The goal is a Debye temperature of 439 K, to within 9 K, among 11 crystals that contain nickel. Candidates are calculated one after another with PBE in GPAW.

Earlier calculations give the following volumes per atom for the candidates.

| candidate | volume per atom (Å³) |
|---|---|
| NiAs2 (fluorite) | 16.817 |
| NiPdBi2 (P-3m1) | 21.515 |
| TaNiSi (half-Heusler) | 15.196 |
| Li6NiCl8 (Fm-3m) | 18.077 |
| NiO (R-3m) | 9.208 |
| ZnNi (P4/mmm) | 12.046 |
| VNiSi (half-Heusler) | 13.780 |
| NiB (CsCl type) | 7.975 |
| LaAl3Ni (I4mm) | 19.464 |
| NbNiSi (half-Heusler) | 15.177 |
| NiF2 (P4_2/mnm) | 11.497 |

Earlier results for crystals that contain nickel show that those with a larger volume per atom mostly have a lower Debye temperature. This guides the choice of candidates.

The calculation for LaAl3Ni, the first candidate, yields 387 K.

The value falls short of the target, so the next candidate has a smaller volume per atom. NiAs2, at 16.817 Å³, gives 270 K.

Against the rule of thumb, the value for NiAs2 is further from the target. The volume per atom is clearly not the whole story. Since that is too low, NiO, with a smaller volume per atom of 9.208 Å³, is next. Result: 528 K.

The linear estimate is a volume per atom of about 11.833 Å³. Of the remaining candidates, ZnNi comes closest with 12.046 Å³, and it gives 394 K.

A straight line through the last two results puts the target at a volume per atom of about 11.093 Å³. Nearest among the rest is NiF2 (11.497 Å³), which gives 433 K.

This is the crystal that was looked for. Total: five runs.